Which of 9 crystals that contain lead has a Young's modulus of 58.27 GPa, within 10.00 GPa? We calculate the Young's modulus with PET-MAD-S 1.6 in UPET, one candidate at a time. The table below lists the mean nearest-neighbour distance for every candidate, taken from earlier calculations.

```
candidate           mean nearest-neighbour distance (Å)
Si5PbN8 (I-4)                                      1.76
SnPb3Te2Se2 (R3m)                                  3.13
Si3Sn4Pb9 (P3m1)                                   2.78
AuSn2Pb2 (Aea2)                                    2.92
Pd3Pb2As (R-3m)                                    2.74
La2In3Sn2Pb (Pmmm)                                 3.34
Si7PbC8 (P3m1)                                     1.90
BaPtPb (P2_13)                                     2.90
Si5PbC6 (P3m1)                                     1.91
```

Earlier results for crystals that contain lead link the two properties the opposite way: a larger mean nearest-neighbour distance mostly comes with a lower Young's modulus. This holds for crystals that contain lead, and we use it to guide the choice.

The first candidate is Si7PbC8. Its Young's modulus comes out as 345.97 GPa.

That is too high. So next we pick a crystal with a larger mean nearest-neighbour distance: SnPb3Te2Se2, at 3.13 Å. It gives 52.72 GPa.

So the search ends here, after two runs. This is the crystal we wanted.